Using SevenNet 0.13.0 with SevenNet-l3i5+D3(BJ), runs at several settings were made to find the pressure at which the density of SiO2 (rutile) is 4.375 g/cm³, within 0.008 g/cm³. Only the settings 0, 3, 6, 9 and 12 GPa were available for the runs.

At 3 GPa, the first calculation gives 4.252 g/cm³. Physics gives a clear hint here: pressure raises the density. With the value too low, the next setting to try was 9 GPa, and it produced 4.336 g/cm³. The last two runs give a straight line that meets the target at roughly 11.8 GPa, and the run at the closest available setting, 12 GPa, gives 4.376 g/cm³. As this falls within the allowed deviation from 4.375 g/cm³, the search stopped here, having taken three runs in total.